Searching crystals of space group P-1 for a target formation energy

Among 8 crystals of space group P-1, one with a formation energy of -2.21 eV/atom, within 0.04 eV/atom, is sought. Candidates are calculated one at a time with rev-vdW-DF2 in VASP 6.6.1. Earlier calculations give the volume per atom of each candidate, as listed below.

```
candidate  volume per atom (Å³)
SnPb5O8                   18.19
NiSb2F12                  13.07
SiPb5O8                   15.80
Sn3SeO6                   16.43
PbSnS2                    25.47
GePb5O8                   16.36
Ge4Se3S                   22.87
PbC2O4                    13.17
```

For crystals of space group P-1, earlier results show that the formation energy is mostly higher when the volume per atom is larger, so the next candidate is chosen with that in mind.

PbSnS2 comes first. Its formation energy is -0.62 eV/atom. That is too high, so a crystal with a smaller volume per atom comes next: PbC2O4, with 13.17 Å³. It gives -1.32 eV/atom. Too high, so the search moves to a smaller volume per atom. NiSb2F12, at 13.07 Å³, gives -2.20 eV/atom. It is therefore the crystal that was sought, and no further candidates need checking.